# ZrHfSi2O8 (I-4m2) and the biaxial strain in the (001) plane needed for a target mean nearest-neighbour distance

At which biaxial strain in the (001) plane does the mean nearest-neighbour distance of ZrHfSi2O8 (I-4m2) reach 1.736 Å, within 0.002 Å? Calculations with optB88-vdW in CP2K 2026.2 answer this. We can compute the crystal only at -3, -1.5, 0, +1.5 and +3 %.

We start at 0 % and obtain 1.716 Å. So far the result is too low, and physics points the way: stretching a crystal usually moves its atoms apart. The search therefore tries +1.5 % and obtains 1.726 Å. A linear estimate places the target around +3.0 %. We take the nearest setting, +3 %, and obtain 1.736 Å. This result lies close enough to the target of 1.736 Å, and the search ends after three runs.

The table that follows brings the runs together in the order in which we performed them.

```
strain (%)  mean nearest-neighbour distance (Å)
0                                         1.716
1.5                                       1.726
3                                         1.736
```